Among 11 crystals that contain tungsten, we look for one with a formation energy of -0.215 eV/atom, within 0.020 eV/atom. We calculate candidates one by one with PBE in CP2K. The next table collects the mean nearest-neighbour distance for each candidate, as found in earlier calculations.

| candidate | structure | mean nearest-neighbour distance (Å) |
|---|---|---|
| PtIrWMo | Pmm2 | 2.7525 |
| TaW4 | C2/m | 2.7453 |
| IrWO4 | Pmmm | 1.9752 |
| WMo7 | P2/m | 2.7439 |
| NbW3Si8 | C2/m | 2.6365 |
| W2MoN3 | P-6m2 | 2.1642 |
| CoRu2W | P4/mmm | 2.6698 |
| CuW | Pmma | 2.6388 |
| HfTa2WMo2C6 | Pm | 2.1767 |
| NbAlWC | P-6m2 | 2.3115 |
| TiAl2Ru2W | Imm2 | 2.6220 |

Earlier results for crystals that contain tungsten show that those with a larger mean nearest-neighbour distance mostly have a higher formation energy. We use this to guide the choice. We start with CoRu2W, whose formation energy comes out at -0.006 eV/atom. We need a lower value, so we choose TiAl2Ru2W, with a smaller mean nearest-neighbour distance of 2.6220 Å. Its result is -0.222 eV/atom. That value matches the target, -0.215 eV/atom, and the search ends after two runs.